Finding the biaxial strain in the (0001) plane for a target in-plane stress in Ni4Si3Ge (R3)

We look for the biaxial strain in the (0001) plane at which Ni4Si3Ge (R3) has an in-plane stress of -2.6 GPa. A deviation of up to 0.3 GPa is accepted. The calculations use PBEsol in VASP. Calculations are available only at -1, -0.5, +0.5 and +1 %.

We begin with a run at +0.5 %. This gives 1.3 GPa. The current value is too high. From physics, more stretching needs more tensile stress. The search therefore moves to -0.5 %. This run gives -1.3 GPa. Drawing a straight line through the last two results gives about -1.00 % for the target. The nearest setting available is -1 %. It yields -2.7 GPa. The result falls inside the tolerance. The search is complete.